Setting the strain normal to the plane of Al2O3 (Pna2_1) by varying the biaxial strain in the (010) plane

For Al2O3 (Pna2_1), the biaxial strain in the (010) plane giving a strain normal to the plane of 1.161 % (within 0.200 %) is determined by a series of rigid-ion Morse runs in LAMMPS. Calculations are available for -2.4, -1.2, +1.2 and +2.4 % only.

At −2.4 %, the first run yields 2.442 %.

So far the value is too high. −1.2 % is tried next, since a crystal that is stretched in a plane usually gets thinner across it. It gives 1.169 %.

This result lies within the tolerance, so no further runs are made.